### Searching crystals of space group I-4 for a target minimum direct gap

We search 10 crystals of space group I-4 for one with a minimum direct gap of 5.7 eV to within 0.1 eV, running PBE calculations in Quantum ESPRESSO one candidate at a time.

Earlier work has given us the mean nearest-neighbour distance for all candidates, shown in the following table.

```
candidate,mean nearest-neighbour distance (Å)
SiO2,1.62
Zn4SiGeO8,1.79
TiSi4GeN8,1.77
Hf2SiGeO8,1.79
SnSiO4,1.69
Al2GaInN4,1.95
SiSnSe4,2.35
LuTaSi2O8,1.74
TiSiO4,1.66
Ga2CdSe4,2.49
```

We let earlier results for crystals of space group I-4 guide the choice. In those, the ones with a larger mean nearest-neighbour distance mostly have a smaller minimum direct gap.

Our first calculation is for LuTaSi2O8, and it gives a minimum direct gap of 3.6 eV.

The value falls short, so we look for a smaller mean nearest-neighbour distance. SiO2 has 1.62 Å and gives 5.7 eV.

With this result within the tolerance, we have found our crystal after two runs in total.